Which of 8 crystals that contain aluminium reaches a band gap of 2.063 eV, to within 0.100 eV? Candidates are calculated in turn with G0W0@PBEsol in VASP 6.6.1. Geometries come from a separate, earlier relaxation with PBE.

The search can draw on the mean atomic mass, which is known for every candidate:

```
candidate  structure  mean atomic mass (u)
AlIn3P4         Amm2                 61.92
AlGaO3            Cm                 28.94
Al3InP4         Amm2                 39.96
AlGa5N6         P31m                 38.30
ScAl2GaO6         R3                 26.46
GaAlN2         P-6m2                 31.18
GaAlN2        Pmn2_1                 31.18
Al3InN4        P-6m2                 31.47
```

Among crystals that contain aluminium, a higher mean atomic mass mostly goes with a smaller band gap, according to earlier results. The search uses this trend to pick the next candidate.

First, ScAl2GaO6 is calculated, giving a band gap of 6.253 eV.

The next candidate, AlIn3P4, has a higher mean atomic mass of 61.92 u, chosen because the last result was too high. Its result is 1.472 eV.

The next candidate, Al3InP4, has a lower mean atomic mass of 39.96 u, chosen because the last result was too low. Its result is 2.050 eV.

This is the crystal that matches 2.063 eV, found after three runs.